**Picking from point defects in crystals that contain nitrogen a crystal with the right substitution energy**

I looked for one of 12 point defects in crystals that contain nitrogen with a substitution energy of 2.9 eV within 0.2 eV, calculating the candidates one by one with SevenNet-0+D3(BJ) in SevenNet 0.13.0. The candidates' changes in volume per atom, from calculations done earlier, are set out in this table:

```
candidate,crystal structure,defect,change in volume (%)
Sc2GaInN4,P2_1/m,"Ti-doped, cell of 32 atoms",-0.6
Si3Ge3N8,Cc,"In-doped, cell of 28 atoms",4.1
GaN,zinc blende,"O-doped, cell of 32 atoms",1.6
Sc2GaN3,P-3m1,"Al-doped, cell of 24 atoms",-0.8
Hf3N4,I-43d,"Y-doped, cell of 28 atoms",1.9
Sc3In2N5,R-3m,"Cd-doped, cell of 30 atoms",0.9
Sc2InN3,P-3m1,"Sn-doped, cell of 36 atoms",0.1
TaNb2N3,Cm,"Mo-doped, cell of 36 atoms",-0.2
Si3N4,P6_3/m,"C-doped, cell of 28 atoms",1.0
AlN,zinc blende,"C-doped, cell of 54 atoms",0.6
Si5GeN8,Pm,"O-doped, cell of 42 atoms",0.1
Ta2PdBr3N3,Cm,"Te-doped, cell of 27 atoms",0.1
```

Earlier results for point defects in crystals that contain nitrogen show that those with a larger change in volume per atom mostly have a higher substitution energy, and I used that to guide the choice.

O-doped GaN was calculated first and gave a substitution energy of -1.5 eV. The value falls short, which calls for a larger change in volume per atom. In-doped Si3Ge3N8, with 4.1 %, gave 2.8 eV. This crystal fits the target, so no further candidates needed checking.